Among 13 films that contain selenium, we search for one with an electron affinity of 4.298 eV within 0.040 eV. Candidates are computed one by one using PBEsol in VASP.

For each candidate, the band gap from earlier calculations is shown below.

```
candidate           crystal structure                     film  band gap (eV)
ZnCd3Se2S2(11-20)                 R3m                    4.1 Å           2.13
BaSeS3(100)                    P2_1/m                   21.7 Å           1.01
Cd4Te2SeS(11-20)                  R3m                   11.0 Å           1.18
LiGaSeS(100)                   Pmn2_1                    5.8 Å           1.94
Al5GaSeC3S2(10-10)                  –  10 Å, Ga at the surface           1.44
MgSnPbSe3(11-20)                 P3m1                    8.3 Å           1.13
NaSbTeSe(11-20)                   R3m                    4.2 Å           1.56
Zn3SeS2(11-20)                    R3m                    7.7 Å           2.42
Hg3SeS2(100)                    I-4m2                    8.4 Å           0.62
MnHgTeSe(11-20)                  P3m1                    4.4 Å           0.57
ZnHgTeSe(11-20)                   R3m                    6.5 Å           0.99
Be3CdSeS3(11-20)                  R3m                    3.6 Å           3.26
Mg2Zn2SeS3(11-20)                P3m1                    7.9 Å           2.67
```

For films that contain selenium, earlier results show that a larger band gap mostly goes with a smaller electron affinity. This trend guides the choice of the next candidate. The calculation for MgSnPbSe3(11-20) comes first and returns 3.648 eV. A smaller band gap is needed, and MnHgTeSe(11-20) (0.57 eV) is calculated next, returning 4.347 eV. Next comes Hg3SeS2(100), whose band gap of 0.62 eV is closest to the linear estimate of 0.61 eV. Its result is 4.790 eV. For Hg3SeS2(100), the value departs from the target despite the guidance from band gap. Other factors evidently matter, and the search goes on. A larger band gap is needed, and BaSeS3(100) (1.01 eV) is calculated next, returning 3.756 eV. Linear estimation from the latest pair suggests a band gap near 0.81 eV, so ZnHgTeSe(11-20) (0.99 eV) is next, yielding 4.298 eV. The result matches the target of 4.298 eV, so this crystal is the one sought.